Calculations with PBEsol in VASP were used to determine at which biaxial strain in the (001) plane the minimum direct gap of CuSbSe2 (Pnma) came to 0.49 eV, within 0.01 eV. Prior to these calculations, r2SCAN had been used to relax the crystal structures. The calculations were restricted to the settings -1.5, 0, +1.5 and +3 %, and no other values were accessible.

Starting at 0 %, the first result was 0.56 eV. Too high a value had been obtained, and with only one run the direction was unclear. At +1.5 %, the second run gave 0.48 eV. The search was therefore finished, having reached 0.49 eV within the tolerance.